Using SIESTA with WC, we search for the pressure at which TaSiSnC (P3m1) reaches a change in volume per atom of -8.7 %, within 0.4 %. Calculations are available only at the following settings: 5, 10, 15 and 20 GPa.

We start at 10 GPa and obtain -6.3 %. This is too high, and a single run does not show which way to go. So a second run is made at 20 GPa. It gives -11.1 %. A straight line through the last two runs reaches the target at about 15.0 GPa. The nearest available setting is 15 GPa, which gives -8.9 %. That is close enough to -8.7 %, and the search stops after three runs.